Selecting from crystals with the zinc-blende structure by minimum direct gap

The search covers 11 crystals with the zinc-blende structure and seeks a minimum direct gap of 8.82 eV, within 0.20 eV, using PBE+D3 in Quantum ESPRESSO for one candidate after another. For every candidate, the mean atomic mass is already known and appears in the table.

```
candidate,mean atomic mass (u)
AlN,20
GaAs,72
AlP,29
SiC,20
ZnO,41
GaP,50
GaN,42
CdS,72
InP,73
BN,12
AlSb,74
```

Among crystals with the zinc-blende structure, a higher mean atomic mass mostly goes with a smaller minimum direct gap, according to earlier results. The search uses this to choose candidates. The search starts with GaP, whose minimum direct gap comes out at 1.72 eV. The result falls short of the target. The search moves to a lower mean atomic mass and takes BN (12 u), which gives 8.83 eV. The search ends here, after two runs, with this crystal as the answer.